The question for FeCoNiPt (Pmmm) is at which biaxial strain in the (001) plane its volume per atom reaches 12.264 Å³, within 0.010 Å³. We are answering it with SevenNet-l3i5 calculations in SevenNet. Runs are only possible at -0.75, 0, +0.75 and +1.5 %.

At +1.5 %, the starting point, the result is 12.440 Å³. Our current value is too high, and stretching a crystal usually gives it more volume. That tells us which side to search, so the next setting was +0.75 %, giving 12.351 Å³. A straight line through the last two runs reaches the target at about +0.02 %. The nearest setting we can use is 0 %, which gives 12.258 Å³. This is close enough to the target of 12.264 Å³, and we stop after three runs.